There are 9 crystals of space group Fmm2 to choose from. The aim is a formation energy of -0.419 eV/atom, within 0.030 eV/atom. Candidates are calculated one after the other with PBE in the unnamed plane-wave code. For each candidate, the volume per atom has already been calculated. We collect these values here.

| candidate | volume per atom (Å³) |
|---|---|
| WMo3N4 | 10.098 |
| MnFeNi | 11.050 |
| K3PSe2S2 | 30.697 |
| Li3PSe2S2 | 21.819 |
| CoNiCu | 11.370 |
| Ta2V2C3N | 10.342 |
| YScAl2In4N8 | 12.036 |
| Na3PSe2S2 | 23.748 |
| Al2Ga2Sb3As | 28.334 |

Earlier results for crystals of space group Fmm2 show a pattern. Those with a larger volume per atom mostly have a lower formation energy. This guides the choice of candidates.

The first candidate is Li3PSe2S2. Its formation energy comes out as -0.834 eV/atom.

The value is too low. A smaller volume per atom is called for, so YScAl2In4N8 comes next (12.036 Å³). The result is -0.427 eV/atom.

This crystal meets the requirement, and the search ends.